Which of the crystals that contain nitrogen has the shear modulus we want

Here the search runs over 14 crystals that contain nitrogen: the aim is a shear modulus of 78.7 GPa, within 5.0 GPa, and each candidate is calculated on its own with PET-OMAD-S in UPET 0.3.1.

Here are the candidates alongside their formation energy, as found in earlier calculations.

```
candidate,formation energy (eV/atom)
Sc5AlN6 (R32),-1.83
B4AsPN2 (P-42m),-0.18
ZrTi6N7 (R-3m),-1.94
ZrHf2Ti2N5 (Imm2),-1.92
CdSnN2 (R3m),0.28
Al4PN3 (P-43m),-0.98
TiV2N (P4/nmm),-1.00
Ba2ScVN4 (P4mm),-1.20
V3MoN4 (P-6m2),-1.23
InBPN (R3m),-0.22
Ag2AsPN4 (I-4),0.20
YScGaN3 (P3m1),-1.31
Mg2HgC3N6 (C2/m),-0.32
Al3In3PN5 (P3m1),-0.54
```

Among crystals that contain nitrogen, a higher formation energy has usually gone together with a lower shear modulus. That pattern steers the search.

For Al4PN3, the first crystal calculated, the shear modulus is 71.6 GPa.

That is too low, so the next candidate should have a lower formation energy: Ba2ScVN4, with -1.20 eV/atom. It gives 40.9 GPa.

Contrary to the rule of thumb, Ba2ScVN4 takes us further from the target, a reminder that the formation energy is not the whole story. We carry on. To bring the value up, the next choice has a lower formation energy: Sc5AlN6, at -1.83 eV/atom, giving 76.1 GPa.

That settles it: this is the crystal that meets the target of 78.7 GPa.